The task is to find, among 8 crystals that contain vanadium, one whose degree of spin polarisation near the Fermi level is 35 % within 2 %. The degree of spin polarisation near the Fermi level comes from PBE+rVV10L calculations in VASP, run for one candidate at a time. All geometries come from an earlier relaxation with PBE+D3(BJ).

Every candidate has a known mean atomic mass, shown in the following table.

| candidate | mean atomic mass (u) |
|---|---|
| VSnSeS3 (P3m1) | 57.5 |
| TaVSe4 (P-6m2) | 91.3 |
| VPt2Se6 (C2/m) | 101.7 |
| VTe2 (CdI2 type) | 102.0 |
| VPtS4 (P2/m) | 62.4 |
| VMoSe2S2 (P-6m2) | 61.5 |
| VWSe2S2 (P3m1) | 76.1 |
| V2TeS3 (P3m1) | 54.3 |

In earlier results for crystals that contain vanadium, the mean atomic mass and the degree of spin polarisation near the Fermi level mostly move in opposite directions. A higher mean atomic mass therefore points to a lower degree of spin polarisation near the Fermi level, and that guides the choice.

The first candidate is VTe2, with a degree of spin polarisation near the Fermi level of 2 %. The last result lies below the target. Going to a lower mean atomic mass, the choice is TaVSe4 with 91.3 u, giving 24 %. To bring the value up, the next candidate has a lower mean atomic mass: VWSe2S2 (76.1 u). The result is 43 %. No hit this time. The computed values point to a mean atomic mass between 76.1 u and 91.3 u for the crystal we are after, and no remaining candidate sits in that range. VWSe2S2 came closest with 43 %.